The biaxial strain in the (001) plane needed for a chosen density in H4SeCN2 (P-42_1m)

For H4SeCN2 (P-42_1m), which biaxial strain in the (001) plane brings the density to 1.72 g/cm³, within 0.01 g/cm³? We calculate it with HSE06+D3, using VASP. The settings we can actually compute are 0, +1, +2 and +3 %, and no others.

We start at 0 % and get 1.84 g/cm³.

The current value is too high, and stretching a crystal usually lowers its density. So the next run uses +2 %. The result is 1.76 g/cm³.

The linear estimate from the last two runs is about +3.0 %. The nearest setting we can use is +3 %: 1.72 g/cm³.

That lands within the tolerance around the target 1.72 g/cm³, and we stop.

The table below lists every run described above, in the order they were made.

| strain (%) | density (g/cm³) |
|---|---|
| 0 | 1.84 |
| 2 | 1.76 |
| 3 | 1.72 |